### Target band gap among crystals of four elements

Here I try to find, out of 13 crystals of four elements, one whose band gap is 1.1 eV within 0.1 eV. Each candidate is calculated separately with PBE+D3(BJ) in CP2K 2026.2.

The formation energy of each candidate is known from earlier calculations and is listed below.

| candidate | formation energy (eV/atom) |
|---|---|
| GaIn4As3P2 (Imm2) | -0.21 |
| ZnCdSeS (R3m) | -0.71 |
| Ga2In3As4P (R3m) | -0.22 |
| Ga2In2Sb3As (Amm2) | -0.09 |
| GaIn3Sb2P2 (Fmm2) | -0.11 |
| Bi4S4ICl3 (Pm) | -0.71 |
| CdPbTeSe (Pmm2) | -0.28 |
| Al2GaSbAs2 (Imm2) | -0.26 |
| GaB5Sb3N3 (C2) | 0.20 |
| Zn4CdTe2S3 (R3m) | -0.66 |
| Si3Ge2SnN8 (Pm) | -0.50 |
| AlInTlAs3 (Cm) | -0.13 |
| GeSnSeC (R3m) | 0.73 |

For crystals of four elements, a higher formation energy has mostly gone with a smaller band gap in earlier results, and this guided my choice.

The first candidate is Zn4CdTe2S3, with a band gap of 0.3 eV. The last result falls short, so I turn to ZnCdSeS, whose formation energy of -0.71 eV/atom is lower. This gives 1.1 eV. This crystal meets the target of 1.1 eV, which ends the search.